One candidate at a time, PBEsol+D3(BJ)+U calculations in VASP 6.6.1 are used to find which of 10 crystals that contain zinc reaches a density of 6.03 g/cm³, to within 0.04 g/cm³.

The candidates are listed with their known mean atomic masses:

```
candidate,structure,mean atomic mass (u)
ZnSnAs2,I-42d,83.5
ZnCdTeSe,Pmm2,96.1
ZnCu2GeS4,I-42m,49.2
Zn2TeS,P-4m2,72.6
ZnCu2GeTe4,I-42m,96.9
ZnCdSn2As4,I-4,89.4
ZnCu2GeSe4,I-42m,72.6
ZnCdSeS,P3m1,72.2
ZnHgTeSe,Pmm2,118.1
ZnCdTe2,P-4m2,108.2
```

In earlier results for crystals that contain zinc, the density is mostly higher where the mean atomic mass is higher. This was taken as a guide for the search among crystals that contain zinc.

First run, ZnCu2GeS4: density 4.69 g/cm³. This is too low, so a crystal with a higher mean atomic mass is taken next: ZnCdSn2As4, with 89.4 u. It gives 5.81 g/cm³. The target corresponds, by a straight line through the two latest results, to a mean atomic mass of about 97.3 u. ZnCu2GeTe4 is closest at 96.9 u. It gives 6.32 g/cm³. From a straight line through the latest two points, a mean atomic mass of about 92.6 u is expected. ZnCdTeSe (96.1 u) is calculated next: 5.99 g/cm³. With this result the search ends, since this crystal is the one being looked for.